## Finding a suitable maximum zone-centre phonon frequency without LO shift among crystals of space group R-3m

Which of 10 crystals of space group R-3m has a maximum zone-centre phonon frequency without LO shift of 688.3 cm⁻¹, within 10.0 cm⁻¹? To answer this, we calculate the maximum zone-centre phonon frequency without LO shift with MACE-MPA-0+D3(BJ) in MACE, one candidate at a time.

Each candidate's mean nearest-neighbour distance has been calculated before, and the values are summarised below.

| candidate | mean nearest-neighbour distance (Å) |
|---|---|
| Ba2CaB2O6 | 1.7358 |
| Cs2ZnS2O6 | 1.8970 |
| MgGeN2 | 2.0907 |
| Zr3HfO8 | 2.2022 |
| Sc4AlN5 | 2.1878 |
| CoAgO2 | 2.0997 |
| Zr4BiSb3O14 | 2.1603 |
| Li7Au2N3 | 2.0187 |
| ZrHf3O8 | 2.1827 |
| HfNCl | 2.3173 |

Since earlier results for crystals of space group R-3m show that a larger mean nearest-neighbour distance mostly goes with a lower maximum zone-centre phonon frequency without LO shift, we can use the mean nearest-neighbour distance to guide the choice.

Our first choice is HfNCl, and its maximum zone-centre phonon frequency without LO shift turns out to be 610.0 cm⁻¹. Below the target: a smaller mean nearest-neighbour distance is needed, and Zr3HfO8, at 2.2022 Å, gives 659.6 cm⁻¹. Joining the last two results with a straight line points to a mean nearest-neighbour distance near 2.1356 Å. The closest remaining candidate is Zr4BiSb3O14, at 2.1603 Å, which yields 740.5 cm⁻¹. A straight line through the last two results puts the target at a mean nearest-neighbour distance of about 2.1873 Å. Of the remaining candidates, Sc4AlN5 comes nearest, with 2.1878 Å, and gives 687.7 cm⁻¹. Since the result lies within the tolerance of the target, this is the crystal we were searching for.